### Finding the pressure that gives LaFeAsO (P4/nmm) the lattice parameter c we want

For LaFeAsO (P4/nmm), we look for the pressure that brings the lattice parameter c to 8.3263 Å, within 0.0100 Å. Each run uses PBEsol in VASP. We can only run calculations at 0, 1.5, 3 and 6 GPa, so those are the settings we have to work with.

We start at 0 GPa and get 8.4705 Å. Right now we are too high. Here the physics helps: pressure usually shortens the lattice parameters. That points us to 1.5 GPa, which gives 8.3541 Å. Good direction, too short a step. We go further, to 6 GPa, and get 8.2615 Å. If we draw a straight line through the last two points, it reaches the target near 2.9 GPa. We run the closest available setting, 3 GPa, and get 8.3197 Å. That falls inside the tolerance around the target, and we are done after four runs.